We want the biaxial strain in the (0001) plane at which In5As2P3 (R3m) has a mean nearest-neighbour distance of 2.5939 Å, to within 0.0020 Å. The runs use GFN1-xTB in tblite. The available settings are -2.4, -1.2, 0, +1.2 and +2.4 %. There are no runs at any other setting.

At 0 %, the result is 2.5878 Å.

The value so far is too low. Since stretching a crystal usually moves its atoms apart, the next setting to try is +2.4 %, on the side that this points to. It gives 2.6004 Å.

Draw a straight line through the last two points: it hits the target near +1.2 %. We take +1.2 %, the closest setting, and get 2.5946 Å.

That meets the target of 2.5939 Å within the tolerance, which ends the search.